Stillinger-Weber calculations in LAMMPS locate the biaxial strain in the (0001) plane that gives Zn8Se3S5 (P3m1) a mean nearest-neighbour distance of 2.383 Å, within 0.001 Å. The available runs cover 0, +1, +2 and +3 % and no settings in between.

At 0 %, the first run yields 2.369 Å.

The current result is too low, and stretching a crystal usually moves its atoms apart. The search therefore tries +2 % next and obtains 2.378 Å.

A linear estimate from the last two results points to roughly +3.1 %, so the next run goes to +3 %, the closest available setting, and returns 2.383 Å.

That result meets the tolerance, and the search ends after three runs.